The question is which of 12 crystals that contain gallium has a band gap of 1.543 eV, within 0.070 eV. I calculate the band gap for one candidate at a time with MS2 in VASP 6.6.1. The table below lists the formation energy of each candidate, taken from earlier calculations.

```
candidate  structure  formation energy (eV/atom)
GaInP2         P-4m2                       -0.29
AlGaAsP          R3m                       -0.51
GaInSbN         Pmm2                        0.09
CrGa4          Im-3m                       -0.11
AlGaSbAs         R3m                       -0.31
Nb3Ga          Pm-3n                       -0.22
ScGaN2          Pmmn                       -1.06
Ga2AsP           R3m                       -0.38
Y2GaInN4       I-4m2                       -0.83
MnGa4          Im-3m                       -0.20
GaInSbAs        Pmm2                       -0.15
Ga3SbAsP          Cm                       -0.27
```

Earlier results for crystals that contain gallium show that those with a higher formation energy mostly have a smaller band gap. I use this to guide the choice of the next candidate.

The first candidate is GaInSbN, which gives 0.000 eV.

With the result below the target, I go to a lower formation energy and calculate Ga2AsP (-0.38 eV/atom). It gives 1.501 eV.

This is the crystal sought. The search is complete.